**Matching a target band gap within a set of crystals of space group Cc that contain phosphorus**

The task is to find, among 10 crystals of space group Cc that contain phosphorus, a crystal with a band gap of 1.930 eV, within 0.080 eV. Each candidate is calculated in turn with r2SCAN in GPAW 26.7.0.

We already have the mean atomic mass for all candidates, as listed below.

| candidate | mean atomic mass (u) |
|---|---|
| Si5GeP8 | 33 |
| AlIn2P3 | 58 |
| ZnSnAsP | 72 |
| BaPCl | 68 |
| In2CdSnAs3P | 90 |
| TaNb3P4 | 73 |
| ZnSnSbP | 84 |
| InP3O9 | 27 |
| Nb3AsP2 | 69 |
| ZnSiAsP | 50 |

We let earlier results for crystals of space group Cc that contain phosphorus guide the choice. In those, the ones with a higher mean atomic mass mostly have a smaller band gap.

1. The first candidate is InP3O9, with a band gap of 5.496 eV.
2. Since the result is above the target, we pick a crystal with a higher mean atomic mass, namely ZnSnAsP (72 u). It gives 0.765 eV.
3. Drawing a straight line through the two latest results suggests a mean atomic mass of about 61 u. The closest remaining candidate is AlIn2P3 (58 u), which gives 1.883 eV.

That matches the target of 1.930 eV, so this is the crystal we were looking for, found after three runs.